At which biaxial strain in the (001) plane does the density of NiW (Pmm2) come to 15.370 g/cm³, within 0.010 g/cm³? This is answered by PBEsol calculations carried out in VASP. Results can be obtained at -1.5, -1, -0.5 and 0 % and at no intermediate or additional settings.

Starting at -0.5 %, the result is 15.443 g/cm³. It is known that stretching a crystal usually lowers its density. With the current value too high, 0 % was therefore chosen next, and 15.369 g/cm³ was obtained. With this, 15.370 g/cm³ is matched within the tolerance after two runs, and the search is closed.